Which of the 8 films that contain arsenic reaches an electron affinity of 4.1 eV, within 0.1 eV? The candidates are calculated in turn with PBE, using PySCF.

The following table gives the band gap of the candidates, as obtained in earlier calculations.

```
candidate          crystal structure                    film  band gap (eV)
AlAs(110)                zinc blende                  18.2 Å            1.0
InAs(10-10)                        –  8 Å, As at the surface            0.8
In2AsP(10-10)                      –   8 Å, P at the surface            1.0
In2SbAs(11-20)                   R3m                   4.5 Å            1.3
Al2SbAs(11-20)                   R3m                   8.5 Å            0.9
AlIn2Sb2As(11-20)               P3m1                   9.0 Å            0.9
In2AsN(10-10)                      –   8 Å, N at the surface            0.2
Al2AsP(11-20)                   P3m1                  11.9 Å            1.6
```

The choice is guided by earlier results for films that contain arsenic, which show that those with a larger band gap mostly have a smaller electron affinity.

Starting with Al2AsP(11-20), the electron affinity is found to be 3.8 eV. The value is below the target, which points to a smaller band gap. Accordingly, In2SbAs(11-20) (band gap 1.3 eV) is calculated and gives 3.6 eV. For In2SbAs(11-20), the value moved away from the target, contrary to the rule of thumb. Evidently the band gap does not decide the outcome alone, and the search goes on. Since the value lies below the target, InAs(10-10) follows, with its smaller band gap of 0.8 eV. It yields 4.0 eV. Since this is within the tolerance, this crystal is the one that was looked for.